# The mean nearest-neighbour distance of TaS2 (single layer) as a function of the biaxial strain in its plane

To find the biaxial strain in its plane that brings the mean nearest-neighbour distance of TaS2 (single layer) to 2.475 Å within 0.001 Å, a series of MS2 calculations was run in GPAW 26.7.0. Calculations are, however, available only at -1, 0, +1 and +2 %, so the answer must be drawn from these settings alone.

The calculation at 0 % returns 2.469 Å.

It is known that stretching a crystal usually moves its atoms apart. As the result obtained so far is too low, the search moves accordingly to +2 %, where the value is 2.481 Å.

A straight line through the last two runs reaches the target at about +1.0 %. The nearest available setting is +1 %, which gives 2.475 Å.

The search ends at +1 %, which gives 2.475 Å and thus meets the target of 2.475 Å. It required three runs.